### Using strain along [010] under uniaxial stress to steer Si2GeN4 (P2_1/m) toward a chosen band gap

At which strain along [010] under uniaxial stress does the band gap of Si2GeN4 (P2_1/m) reach 3.679 eV, within 0.010 eV? We answer this with PBEsol calculations in VASP 6.6.1. We can only run the calculations at -1.6, -0.8, 0, +0.8 and +1.6 %.

The first run, at 0 %, gives 3.649 eV. This falls short of the target. A second run at −0.8 % shows how the value responds, giving 3.718 eV. The search stops here. The results for −0.8 % and 0 %, adjacent settings, enclose the target of 3.679 eV, but neither is close enough. We record 0 %, with 3.649 eV, as the closest, and estimate by linear interpolation that the target would be reached at about −0.35 %.